We wanted to find the pressure at which PtSiSnC (R3m) had a density of 10.54 g/cm³, give or take 0.04 g/cm³. For that we ran r2SCAN+rVV10 in VASP. Only the settings 0, 4, 8 and 16 GPa are admissible for the calculations.

Our first try was at 0 GPa, which came out at 9.68 g/cm³.

Since pressure raises the density, and our value was too low, we went to 4 GPa next. It came out at 9.92 g/cm³.

Joining the last two results with a straight line pointed to about 14.3 GPa for the target. The run at 16 GPa, the nearest available setting, gave 10.53 g/cm³.

This was close enough to 10.54 g/cm³, so no further runs were needed.